The task is to find the pressure at which ZrSiO4 (Cmmm) has a mean nearest-neighbour distance of 1.829 Å, to within 0.001 Å. The answer is sought through PBEsol calculations in GPAW. The available runs are limited to the settings 0, 3, 6 and 12 GPa.

The initial run is made at 0 GPa and gives 1.857 Å. The value so far is too high. Since pressure usually brings the atoms closer together, the next setting is 6 GPa, which gives 1.842 Å. Linear estimation from the last two runs suggests 11.2 GPa. Taking the nearest available setting, 12 GPa, one obtains 1.829 Å. That result lies within the tolerance, and the search is complete.